We have 11 crystals that contain zirconium and want one with a formation energy of -2.3560 eV/atom, within 0.1000 eV/atom. The formation energy is calculated for one candidate at a time, with PBEsol using VASP.

For each candidate, the mean nearest-neighbour distance is known from earlier calculations:

```
candidate      structure  mean nearest-neighbour distance (Å)
ZrCu2PbS4             Pm                               2.3638
ZrNF        half-Heusler                               2.2315
ZrTiSi4             P2/c                               2.5615
Zr3Hg              Pm-3n                               2.8432
ZrS               P4/nmm                               2.5931
ZrHfSe2O2           Pmm2                               2.2186
ZrNbPd2Si4            Pm                               2.5015
ZrHfTi2Si8            Cm                               2.5208
ZrTi3O8               P1                               1.9195
Zr4Hf2CO5           P3m1                               2.2464
ZrHf2SnO8           Pmmm                               2.0756
```

In earlier results for crystals that contain zirconium, the mean nearest-neighbour distance and the formation energy have mostly risen together, so that a larger mean nearest-neighbour distance usually means a higher formation energy. We follow this pattern when choosing the next candidate. Our first choice is ZrHf2SnO8, and its formation energy turns out to be -3.1294 eV/atom. As the value falls short of the target, a crystal with a larger mean nearest-neighbour distance is chosen next. This is Zr4Hf2CO5, at 2.2464 Å, and the result is -2.2476 eV/atom. A straight line through the last two results puts the target at a mean nearest-neighbour distance of about 2.2254 Å. Of the remaining candidates, ZrNF comes nearest, with 2.2315 Å, and gives -2.4188 eV/atom. With this result the search ends: this crystal is the one that was looked for.